I went looking among 11 films that contain indium for one with a band gap of 1.3 eV (tolerance 0.1 eV), running VASP with r2SCAN on one candidate after another. For each candidate, the mean nearest-neighbour distance is known from calculations done before:

\begin{tabular}{lrrr}
\hline
candidate & crystal structure & film & mean nearest-neighbour distance (Å) \\
\hline
ZnIn2Se4(101) & I-42m & 15.3 Å & 2.4879 \\
Ga2In3As3P2(11-20) & R3m & 8.3 Å & 2.4741 \\
Al2GaInTe3Se(010) & Immm & 11.7 Å & 2.8001 \\
InSb(11-20) & wurtzite & 6.9 Å & 2.8254 \\
In3AsPN(010) & Cm & 4.0 Å & 2.2325 \\
AlIn2P2N(11-20) & P3m1 & 3.8 Å & 2.1784 \\
Ga3In2Sb5(100) & Imm2 & 6.7 Å & 2.6897 \\
InCd2CuS4(100) & I-42m & 11.3 Å & 2.3886 \\
NaInSe2(11-20) & R-3m & 9.9 Å & 2.7098 \\
AlIn2SbP2(11-20) & P-3m1 & 5.7 Å & 2.6041 \\
InAs(110) & zinc blende & 17.2 Å & 2.6319 \\
\hline
\end{tabular}

From what we already know about films that contain indium, a smaller band gap usually comes with a larger mean nearest-neighbour distance. That guided the next pick.

For Ga2In3As3P2(11-20), my first calculation, I got 1.5 eV. The result exceeded the target, and a candidate with a larger mean nearest-neighbour distance was chosen, ZnIn2Se4(101) at 2.4879 Å. This gave 1.3 eV. So this one fits, and I did not need to look further.